### Search for a prescribed formation energy among crystals of space group P4/mmm

Which of 12 crystals of space group P4/mmm has a formation energy of −1.422 eV/atom, within 0.060 eV/atom? We calculate the formation energy one candidate at a time with r2SCAN in the unnamed plane-wave code. The table gives the known mean atomic mass of every candidate.

```
candidate	mean atomic mass (u)
CuIr2W	157.96
TaNbV2C4	52.97
YScN2	40.47
Al5CuRuW	60.42
In4NiCu	96.92
TaAl6W	65.84
InNiAu2	141.86
TaMoC2	75.23
Al3PtRu2	79.69
CuMo	79.75
Al3Rh2Ru	64.64
InAg6Sn	110.09
```

The choice is guided by earlier results for crystals of space group P4/mmm: those with a higher mean atomic mass mostly have a higher formation energy.

The calculation begins with CuMo and yields 0.249 eV/atom. To lower the result, the next candidate has a lower mean atomic mass: YScN2 at 40.47 u, yielding −1.991 eV/atom. Linear estimation suggests a mean atomic mass of about 50.45 u. Among those left, TaNbV2C4 (52.97 u) is closest, with a result of −0.592 eV/atom. No untried candidate has a mean atomic mass between 40.47 u and 52.97 u, the interval implied by the results so far and by the rule guiding the search. The search therefore ends without a match. The closest result is −1.991 eV/atom, for YScN2.